How we set the lattice parameter b of WMoO6 (Amm2) by changing the pressure

What we set out to find was the pressure that brought the lattice parameter b of WMoO6 (Amm2) to 5.482 Å within 0.005 Å, using PBE calculations in VASP 6.6.1. Only the settings 0, 1.5, 3, 4.5 and 6 GPa are admissible for the calculations.

To begin with we ran at 0 GPa, and the result was 5.560 Å. At this point the value was too high. We knew that pressure usually shortens the lattice parameters, so we moved to 1.5 GPa, which gave 5.529 Å.

The last change helped but fell short, so the next run went further, at 4.5 GPa, and gave 5.481 Å. That was within the tolerance, so we stopped there.